At what biaxial strain in the (010) plane does the volume per atom of Sc2Pt3Si2 (Pbam) reach 16.773 Å³, to within 0.020 Å³? This is answered with a series of PBE calculations in VASP. Calculations can be carried out only at 0, +0.75, +1.5 and +2.25 %, so any answer is restricted to these settings.

At 0 %, the initial run yields 16.291 Å³. Because stretching a crystal usually gives it more volume and the current value is too low, the workflow selects +0.75 % as the next setting. It returns 16.453 Å³. A straight line through the last two runs reaches the target at about +2.23 %. The nearest available setting is +2.25 %, which gives 16.777 Å³. This meets the target of 16.773 Å³ within the tolerance, which concludes the search.